# The band gap of LaAgO2 (R-3m) as a function of pressure

The aim is to find the pressure that brings the band gap of LaAgO2 (R-3m) to 2.84 eV within 0.01 eV, using PBEsol calculations performed in VASP. The available runs are restricted to the settings 0, 2.5, 5 and 10 GPa.

A first calculation at 0 GPa gives 2.97 eV.

Because the initial run was made at the extreme setting and its value was too high, the search could continue in one direction only. At 5 GPa the value is 2.90 eV.

A linear estimate from the last two runs places the target near 9.3 GPa. The closest setting available, 10 GPa, yields 2.84 eV.

This meets the target within the tolerance, and the search is concluded.

The runs described above are listed below in the order in which they were performed.

| pressure (GPa) | band gap (eV) |
|---|---|
| 0 | 2.97 |
| 5 | 2.90 |
| 10 | 2.84 |